## Finding the pressure that gives Ba2LaTaO6 (Pmm2) a chosen mean nearest-neighbour distance

At which pressure does the mean nearest-neighbour distance of Ba2LaTaO6 (Pmm2) reach 2.144 Å, within 0.001 Å? Calculations with PET-OMat-S in UPET answer this. We are restricted to the settings 0, 2, 4 and 8 GPa, since these are the only ones for which calculations can be run.

The first run, at 0 GPa, gives 2.158 Å.

The value so far is too high. Since pressure usually brings the atoms closer together, the next setting lies on the side that corrects this, and it is 4 GPa. It gives 2.144 Å.

With this result inside the tolerance, the search is complete. It took two runs.